For Ga4AsP3 (Amm2), the strain along [100] under uniaxial stress is sought at which the band gap equals 1.235 eV to within 0.008 eV. The calculations use PBEsol in the unnamed code. Runs can be carried out at the following settings only: 0, +0.75, +1.5 and +2.25 %.

A first run is made at 0 %. It gives 1.257 eV. The first value, obtained at the extreme setting, exceeds the target. Only one side is left open, and the next run, with +1.5 %, gives 1.165 eV.

With the target between the values at 0 % and +1.5 %, the next setting is +0.75 %. It yields 1.230 eV. Since this is within the tolerance, the search is closed, having taken three runs in total.